Which of 13 crystals of space group Fm-3m has a formation energy of -2.8446 eV/atom, within 0.1000 eV/atom, is determined by calculating the formation energy of one candidate at a time with PBE in Quantum ESPRESSO. Values of mean nearest-neighbour distance for the candidates, as obtained in earlier calculations, are collected below.

| candidate | mean nearest-neighbour distance (Å) |
|---|---|
| GaPb3 | 3.37 |
| Sr2HfSnO6 | 2.23 |
| BaSrNb2O6 | 2.22 |
| GaGe3 | 2.92 |
| Li3Bi | 2.91 |
| Y2ScAlO6 | 2.04 |
| GaSn3 | 3.22 |
| AuPt7 | 2.82 |
| Ba2TiNbO6 | 2.21 |
| RbKMg2F6 | 2.22 |
| K2InAgCl6 | 2.80 |
| LiPt7 | 2.77 |
| Cs2CaHgF6 | 2.48 |

Earlier results for crystals of space group Fm-3m show that those with a larger mean nearest-neighbour distance mostly have a higher formation energy. This guides the choice of candidates.

Starting with K2InAgCl6, the calculated formation energy is -1.3611 eV/atom. This is above the target, so a crystal with a smaller mean nearest-neighbour distance is taken next: Cs2CaHgF6, with a mean nearest-neighbour distance of 2.48 Å. It gives -2.7210 eV/atom. With the value too high, the next choice is Sr2HfSnO6, whose mean nearest-neighbour distance of 2.23 Å is smaller. The calculation gives -2.7705 eV/atom. The target of -2.8446 eV/atom is met by Sr2HfSnO6, which gives -2.7705 eV/atom.